# On the strain along [0001] under uniaxial stress required for a prescribed minimum direct gap of Na3LiS4 (P-6m2)

This section determines the strain along [0001] under uniaxial stress at which the minimum direct gap of Na3LiS4 (P-6m2) equals 1.585 eV to within 0.007 eV, using r2SCAN calculations in Quantum ESPRESSO. All values refer to crystal structures that had been relaxed with PBEsol in an earlier step. Runs can be performed at -3, -2, -1 and 0 % and at no other settings.

The first run, at −1 %, gives 1.537 eV.
As the result is too low and its dependence on the setting is not yet known, a second run follows at 0 %, which yields 1.490 eV.
Linear estimation from the last two results places the target near −2.0 %. The closest setting available is −2 %, where the value is 1.586 eV.
The target, 1.585 eV, is thus reached within the tolerance after three runs.